This entry records a search over biaxial strain in the (11-20) plane for TiMo3 (R-3m). The target is a density of 8.57 g/cm³, within 0.01 g/cm³, and each run is a SevenNet-0 calculation in SevenNet 0.13.0. The available runs cover -3, -1.5, 0, +1.5 and +3 % and nothing in between.

The run at +1.5 % comes out at 8.65 g/cm³. At this point the value was too high, and it is known that stretching a crystal usually lowers its density. Following that, I tried +3 %, which gave 8.57 g/cm³. That is within the tolerance, so I ended the search here after two runs.